Among 14 crystals of two elements, we look for one with an elastic constant C12 of 186.5 GPa within 4.0 GPa, calculating the elastic constant C12 with rVV10 in VASP for one candidate at a time.

The table below collects the volume per atom of every candidate from earlier calculations.

<table>
<tr><th>candidate</th><th>volume per atom (Å³)</th></tr>
<tr><td>ZrC (rock salt)</td><td>13.325</td></tr>
<tr><td>HfC (rock salt)</td><td>12.801</td></tr>
<tr><td>GeTe (R3m)</td><td>29.432</td></tr>
<tr><td>TaC (rock salt)</td><td>11.478</td></tr>
<tr><td>PdTe2 (Pa-3)</td><td>25.995</td></tr>
<tr><td>MoSe2 (P6_3/mmc)</td><td>21.417</td></tr>
<tr><td>WTe2 (P6_3/mmc)</td><td>26.822</td></tr>
<tr><td>ZrTe2 (CdI2 type)</td><td>31.554</td></tr>
<tr><td>MoS2 (P6_3/mmc)</td><td>18.493</td></tr>
<tr><td>BN (R3m)</td><td>9.016</td></tr>
<tr><td>PtSe2 (CdI2 type)</td><td>21.918</td></tr>
<tr><td>NiSi2 (fluorite)</td><td>13.715</td></tr>
<tr><td>HfO2 (I4_1/amd)</td><td>14.325</td></tr>
<tr><td>InAg3 (Cu3Au type)</td><td>19.399</td></tr>
</table>

For crystals of two elements, earlier results link a larger volume per atom to a mostly lower elastic constant C12, and the search relies on this link.

We begin with MoSe2, which gives 41.4 GPa.

To bring the result up, we take a crystal with a smaller volume per atom, namely BN at 9.016 Å³. Its result is 188.7 GPa.

This crystal is the one the search looks for, so it ends here.